# Notes on strain along [001] under uniaxial stress and the target mean nearest-neighbour distance of Ti2V2Si3Ge (Pmm2)

Goal for Ti2V2Si3Ge (Pmm2): find the strain along [001] under uniaxial stress that gives a mean nearest-neighbour distance of 2.510 Å, to within 0.002 Å. Runs are done in Quantum ESPRESSO 7.5 at the PBEsol level. We can set up runs at -3, -1.5, 0, +1.5 and +3 % and at no other setting.

At 0 % the result is 2.499 Å. Current value too low. As stretching a crystal usually moves its atoms apart, +3 % is the setting to try now. It gives 2.519 Å. A straight line through the last two runs reaches the target at about +1.6 %. The nearest available setting is +1.5 %, which gives 2.509 Å. That is within the tolerance of the target, so the search stops here.

The table gives every run from this search, in order of execution.

| strain (%) | mean nearest-neighbour distance (Å) |
|---|---|
| 0 | 2.499 |
| 3 | 2.519 |
| 1.5 | 2.509 |